To identify which of 12 crystals that contain gallium reaches a band gap of 0.48 eV within 0.06 eV, the band gap is calculated candidate by candidate with PW91 as implemented in SIESTA. The geometries used here had been obtained beforehand by relaxation with PBEsol.

For all candidates the mean atomic mass is available beforehand, as given below.

```
candidate	structure	mean atomic mass (u)
VGaC2	P6_3mc	36.17
ScAlGaN3	I4mm	30.61
Ga3AlAs4	Pc	66.98
GaAlN2	Pm	31.18
GaIn2	Fmmm	99.79
Al2GaIn3Sb6	P-4m2	99.89
Al2GaAs3	Imm2	58.08
GaCuSe2	I-42d	72.80
Al2GaInSe6	Pm	71.23
Ga2In2Sb3As	Cm	101.16
GaAs	zinc blende	72.32
BaZrGa2O6	P4/mmm	46.40
```

The choice of candidates was guided by earlier results for crystals that contain gallium, according to which those with a higher mean atomic mass mostly show a smaller band gap.

1. A value of 0.29 eV is found for the first candidate, GaCuSe2.
2. To raise the result, a crystal with a lower mean atomic mass is selected: Al2GaInSe6 (71.23 u). Its calculation yields 0.86 eV.
3. To lower the result, a crystal with a higher mean atomic mass is selected: GaAs (72.32 u). Its calculation yields 0.44 eV.

The target of 0.48 eV is reached within the tolerance, and the search was completed after three runs with this crystal.